Using PBEsol in the unnamed plane-wave code, we look for the strain along [001] under uniaxial stress that brings the maximum zone-centre phonon frequency without LO shift of Cs2LiGaH4F2 (C2/m) to 1491 cm⁻¹, within 1 cm⁻¹. The runs can only be made at the following settings: -2, -1, 0, +1 and +2 %.

At -2 %, the first run gives a value of 1500 cm⁻¹. The first run used a setting at one end of the range, and its value came out too high. Only settings on one side remain, so the next run uses 0 %. It gives 1492 cm⁻¹. This meets the tolerance, and the search finishes.